**Reaching a target lattice parameter a in Mg3Zn2O5 (R-3m) through the share of Zn replaced by Cd**

Runs with PBE in GPAW were used to locate the share of Zn replaced by Cd at which the lattice parameter a of Mg3Zn2O5 (R-3m) equals 3.1008 Å to within 0.0050 Å. Calculations can only be done at 0, 25, 50, 75 and 100 %.

The first run is at 75 % and gives 3.1189 Å. Too high, and one result says nothing about the direction. The next run, at 100 %, gives 3.1399 Å. The straight line through the two most recent points crosses the target at about 53 %. Running at 50 %, the nearest option, gives 3.0975 Å. The search ends at 50 %, where the value of 3.0975 Å meets the target. It needed three runs.